Which of 10 crystals that contain tantalum has a mean nearest-neighbour distance of 2.552 Å, within 0.020 Å? The mean nearest-neighbour distance is determined for one candidate at a time with the unnamed code using PBEsol. The following table records the mean atomic mass, already known for every candidate.

| candidate | structure | mean atomic mass (u) |
|---|---|---|
| Hf2Ta3C5 | R-3m | 96 |
| TiTa2Si2 | P4/mbm | 93 |
| TaSi2 | P6/mmm | 79 |
| TaVGe | P4/nmm | 102 |
| TaMo3N4 | P-6m2 | 66 |
| TaV2WO8 | Cmm2 | 50 |
| Ta2Bi3N3O4 | I-4m2 | 91 |
| Ta2Mo3 | I4/mmm | 130 |
| TaNb6N7 | R-3 | 60 |
| Ta2NbN3 | Amm2 | 83 |

Among crystals that contain tantalum, earlier results indicate that a higher mean atomic mass mostly goes together with a larger mean nearest-neighbour distance, which served as a guide in selecting the next candidate.

The first candidate is TaV2WO8, whose mean nearest-neighbour distance comes out as 1.937 Å.

As the result falls short of the target, the search turns to a crystal with a higher mean atomic mass, namely TaVGe (102 u), and obtains 2.564 Å.

The crystal thus satisfies the requirement, and the search concluded after two runs.